The task is to find the pressure at which InAlN2 (P3m1) has a band gap of 0.98 eV. A result within 0.01 eV counts. We use PBEsol in VASP. Runs are possible at 0, 1.5, 3, 4.5 and 6 GPa, and at no other setting.

The first run is at 0 GPa. It gives 0.93 eV.
We started at the extreme setting. The value was too low. So we can only move in one direction, and 3 GPa comes next. It gives 0.98 eV.
That meets the target of 0.98 eV. The answer is 3 GPa, with 0.98 eV. It took two runs.